The question is which of 12 crystals of the Cu3Au type has a shear modulus of 98 GPa, within 7 GPa. We calculate the shear modulus for one candidate at a time, with PET-OMAD-S in UPET 0.3.1.

Earlier calculations already give the volume per atom for every candidate. These values are collected in the following table.

| candidate | volume per atom (Å³) |
|---|---|
| ScPt3 | 15.4 |
| AgAu3 | 16.8 |
| VRh3 | 13.2 |
| RhIr3 | 13.9 |
| ScPd3 | 15.4 |
| TaRh3 | 14.2 |
| NbIr3 | 14.6 |
| CuAu3 | 15.6 |
| Al3In | 18.6 |
| Li3Ag | 16.4 |
| NbRh3 | 14.2 |
| SrPb3 | 30.2 |

Earlier results for crystals of the Cu3Au type show that those with a larger volume per atom mostly have a lower shear modulus. This guides the choice of the next candidate.

We start with Li3Ag and obtain a shear modulus of 11 GPa. Too low. The next candidate should have a smaller volume per atom, so we take VRh3, whose volume per atom is 13.2 Å³. Result: 162 GPa. The last two results, on a straight line, point to a volume per atom of roughly 14.6 Å³. Among those left, NbIr3 is closest (14.6 Å³). Result: 191 GPa. NbIr3 does not follow the rule of thumb: its result lies further from the target. This shows that the volume per atom is not all that matters. The search continues. Since we are above the target, we move to a larger volume per atom. CuAu3, at 15.6 Å³, gives 35 GPa. We are below the target and go to a smaller volume per atom: the calculation for ScPt3, with a volume per atom of 15.4 Å³, yields 96 GPa. This crystal is therefore the one we were looking for, and the search ends after five runs.